Let me now determine at which pressure the density of FeNi (P4/mmm) equals 8.89 g/cm³ to within 0.03 g/cm³. I calculate it with SevenNet-l3i5, running SevenNet. Keep in mind that the only settings I am able to compute are 0, 5, 10 and 15 GPa.

At 5 GPa I obtain 8.65 g/cm³.

The current result is too low. I use the fact that pressure raises the density, so 10 GPa is the natural next step. It gives 8.87 g/cm³. This is close enough to the target of 8.89 g/cm³, and the search ends after two runs.